### Finding the pressure that gives GaInSbAs (Cm) a prescribed lattice parameter c

The lattice parameter c of GaInSbAs (Cm) is to be brought to 7.58 Å, with a tolerance of 0.01 Å, by varying the pressure. All values are obtained from SevenNet-l3i5 calculations in SevenNet 0.13.0. The settings at which a calculation may be performed are restricted to 0, 0.5, 1, 1.5 and 2 GPa.

A first run is made at 1.5 GPa, and a value of 7.52 Å is obtained. The next setting is fixed by the observation that pressure usually shortens the lattice parameters. As the present value is too low, the run is made at 1 GPa. It gives 7.55 Å.

The linear estimate from the last two runs is about 0.50 GPa. Since 0.5 GPa is the nearest available setting, it is chosen, and it gives 7.58 Å. Since this lies within the tolerance, no further run is needed.